Search among 8 crystals of space group R3m for a minimum direct gap of 2.1 eV, tolerance 0.1 eV. Method: HSE06 in the unnamed code, one candidate per run. All geometries come from a prior relaxation with r2SCAN.

The table lists the known mean atomic mass of each candidate.

| candidate | mean atomic mass (u) |
|---|---|
| Al3GaInAs5 | 64 |
| Ga4In3As7 | 82 |
| GaIn6As7 | 92 |
| ZnSiN2 | 30 |
| Ga5SbAsP3 | 64 |
| GaInAs2 | 84 |
| Ga4In3P7 | 60 |
| Ga4In3Sb7 | 105 |

For crystals of space group R3m, earlier results show a trend: those with a higher mean atomic mass mostly have a smaller minimum direct gap. The search uses this. The first run is on GaInAs2. It gives 0.4 eV. The result is below target. We move to a lower mean atomic mass and pick Ga4In3P7 (60 u). Result: 1.6 eV. Too low. We choose ZnSiN2, with a lower mean atomic mass of 30 u. It gives 2.1 eV. This is the crystal in question, and the search is done.